The task is to find the share of Ba replaced by Sr at which the mean nearest-neighbour distance of BaZrO3 (cubic perovskite) reaches 2.2807 Å, within 0.0010 Å, using PBE calculations in the unnamed code. Only the settings 0, 25, 50, 75 and 100 % were available for the runs.

The first run, at 100 %, gives 2.2589 Å.

A value below the target came from the very first run, which used an extreme setting. Only the settings on the opposite side are left, and 50 % is tried next, giving 2.2722 Å.

The last two runs, joined by a straight line, point to about 18 %. The run is made at 25 %, the nearest available setting, with a result of 2.2806 Å.

Here the target of 2.2807 Å is met within the tolerance, after three runs in total.